Finding the share of Ge replaced by Al that gives Hf2Ge (I4/mcm) the wanted density of states near the Fermi level

The question here is at which share of Ge replaced by Al the density of states near the Fermi level of Hf2Ge (I4/mcm) reaches 0.986 states/eV per atom, within 0.030 states/eV per atom. Calculations with PBEsol in VASP are used to answer it. Only the settings 0, 25, 50, 75 and 100 % can be used for the calculations.

At 75 %, the first calculation gives 0.839 states/eV per atom. Since the result is too low and the direction is not known from a single run, we try 100 %. This gives 0.976 states/eV per atom. That is within the accepted range of the target, so the search finishes here.